Among 15 crystals that contain lanthanum, the aim is a formation energy of -3.1371 eV/atom within 0.1000 eV/atom. Candidates are calculated one after another with LDA in Quantum ESPRESSO 7.5.

For each candidate, earlier calculations provide the mean nearest-neighbour distance:

| candidate | structure | mean nearest-neighbour distance (Å) |
|---|---|---|
| Sr2LaNbO6 | Amm2 | 2.0696 |
| LaAlO3 | R-3c | 2.0035 |
| LaPd2As2 | I4/mmm | 2.6521 |
| La4SbAs3 | Pm-3m | 3.0789 |
| LaFeO3 | cubic perovskite | 2.0398 |
| RbLaF4 | R-3m | 2.3981 |
| LaAu | CsCl type | 3.1858 |
| La4PTe3 | Pm-3m | 3.1264 |
| LaZn | CsCl type | 3.1527 |
| La2TiRuO6 | Fm-3m | 2.0792 |
| LaNi2P2 | I4/mmm | 2.4199 |
| La4Sb3As | Pm-3m | 3.1620 |
| KLaZr2O6 | I-42m | 2.1734 |
| LaSiO | R-3m | 2.3808 |
| LaAl2 | cubic Laves | 2.9886 |

Among crystals that contain lanthanum, a larger mean nearest-neighbour distance has mostly gone with a higher formation energy in earlier results, and the search uses this as a guide. Starting with La4SbAs3, the calculation gives -1.4380 eV/atom. This is too high, so a crystal with a smaller mean nearest-neighbour distance comes next: LaNi2P2, whose mean nearest-neighbour distance is 2.4199 Å. It gives -1.0905 eV/atom. The result for LaNi2P2 moved away from the target, against the rule of thumb, so the mean nearest-neighbour distance is not all that counts. The search continues. Since the result is too high, the next candidate has a smaller mean nearest-neighbour distance. LaAlO3, with 2.0035 Å, gives -3.7327 eV/atom. From a linear estimate through the last two results, the target lies near a mean nearest-neighbour distance of 2.0974 Å. The closest remaining candidate is La2TiRuO6, at 2.0792 Å, which gives -3.0912 eV/atom. That is close enough to -3.1371 eV/atom, so the search stops after four runs.